## Picking one of the crystals of space group P2/c that contain oxygen by its band gap

The goal is a band gap of 4.73 eV, within 0.10 eV. The candidates are 8 crystals of space group P2/c that contain oxygen. We calculate them one after the other with LAK, using VASP 6.6.1. We did not relax the structures with the same method. The relaxation was done before, with r2SCAN. Below is the mean atomic mass of each candidate. These values are already known.

```
candidate  mean atomic mass (u)
TaFeO4                     50.1
NbGaO4                     37.8
InAgW2O8                   59.9
YTaO4                      55.6
NbInO4                     45.3
TaInO4                     60.0
LaTaO4                     64.0
LuTaO4                     70.0
```

For crystals of space group P2/c that contain oxygen, earlier results show that a higher mean atomic mass mostly goes with a larger band gap. We use this to pick the next candidate.

For NbInO4, the first candidate, the band gap is 3.93 eV. This falls short. We try TaFeO4, with a higher mean atomic mass of 50.1 u. It gives 1.77 eV. The result for TaFeO4 moved away from the target. This goes against the rule of thumb. So the mean atomic mass is not all that counts. We continue the search. Since the result lies below the target, LuTaO4 comes next, with a higher mean atomic mass of 70.0 u. Its value is 4.77 eV. This value is close enough to 4.73 eV. We have found our crystal.